The aim here is to find the share of Se replaced by Te at which the formation energy of GeSnSe4 (single layer) comes to 0.0451 eV/atom, within 0.0100 eV/atom. Each step is a PBEsol calculation run in VASP 6.6.1. Since calculations could be done at 0, 25, 50, 75 and 100 % only, the question must be answered among these values.

We begin at 0 % and obtain -0.2124 eV/atom. Starting from the end of the range gave a value that was too low. That leaves settings on one side only. With 50 % the result is -0.0524 eV/atom.

A linear estimate based on the last two results gives about 80 %. The closest setting available is 75 %, and there the result is 0.0008 eV/atom. The linear estimate from the last two runs is about 96 %. The nearest setting we can use is 100 %, giving 0.0448 eV/atom. The result is therefore acceptable and no further runs are needed.